## Finding the strain along [001] under uniaxial stress that gives Si4Ge5Sn (Cm) its target mean nearest-neighbour distance

This memo tracks a search: for Si4Ge5Sn (Cm), what strain along [001] under uniaxial stress brings the mean nearest-neighbour distance to 2.4404 Å within 0.0008 Å? Each run uses SevenNet-0 in SevenNet 0.13.0. We can run the calculations at -3, -2, -1 and 0 % and at no other settings.

The first run, at 0 %, gives 2.4443 Å.

So far the result is too high. We know that stretching a crystal usually moves its atoms apart, so that points to -2 % as the next setting. It gives 2.4347 Å.

From the last two runs, a linear estimate lands at about -0.8 %. The closest setting we can use is -1 %. Result: 2.4404 Å.

That result is within the tolerance, which wraps up the search after three runs.